Here we're looking for the share of As replaced by P that gives InAs (zinc blende) a density of 4.7 g/cm³, within 0.1 g/cm³. The calculations are done with revPBE+D3(BJ) in SIESTA 5.4.2. Keep in mind that the choices are 0, 25, 50, 75 and 100 %. We can't do a run at any other setting.

Starting at 50 %, we get 5.2 g/cm³. The value is above the target, but one run doesn't tell us which way to move. At 75 % we get 4.9 g/cm³.

If you draw a straight line through the last two points, it reaches the target near 92 %. So we go to 100 %, the closest available, and get 4.7 g/cm³. This is close enough to 4.7 g/cm³, within the tolerance, so the search is done after three runs.